Which biaxial strain in the (001) plane puts the in-plane stress of Ni4AgAuSn2 (P4/mmm) at 0.3 GPa, allowing 0.1 GPa either way? Runs with PBE in VASP 6.6.1 provide the answer. The calculations could be run only at -1.5, -0.75, +0.75 and +1.5 %.

The search begins at -0.75 %, which gives -0.3 GPa.

So far the value is too low. Physics tells us that more stretching needs more tensile stress. That points the search toward +0.75 %. The run there gives 0.3 GPa.

That is within the tolerance, so the search ends here.